# Screening crystals of space group C2/m by minimum direct gap

Using PBE in CP2K, candidates among 9 crystals of space group C2/m are calculated one by one until one has a minimum direct gap within 0.100 eV of 1.354 eV. The crystal structures were relaxed beforehand with another method, PBE+D3(BJ).

The mean atomic mass of each candidate is already known:

```
candidate  mean atomic mass (u)
Nb2O5                     37.97
WMoS4                     68.01
ScAuI4                   124.92
Zr3Se4S2                  72.63
TiZnO3                    32.25
HfPt2S6                   84.56
ZrHfS4                    66.33
ZrSeS                     67.42
ZrHf3S8                   73.60
```

For crystals of space group C2/m, earlier results suggest that a higher mean atomic mass mostly comes with a smaller minimum direct gap. The candidates are picked with this in mind.

For WMoS4, the first candidate, the calculation gives 1.560 eV. The result lies above the target, so ZrHf3S8, whose mean atomic mass is higher at 73.60 u, is tried. It gives 0.799 eV. Below the target: a lower mean atomic mass is needed, and Zr3Se4S2, at 72.63 u, gives 0.961 eV. Final answer: not found. The search aimed at 1.354 eV and was guided by a rule which, with the results in hand, puts the required mean atomic mass between 68.01 u and 72.63 u. Every untried candidate lies outside this range. Over the three runs, the closest result was 1.560 eV, for WMoS4.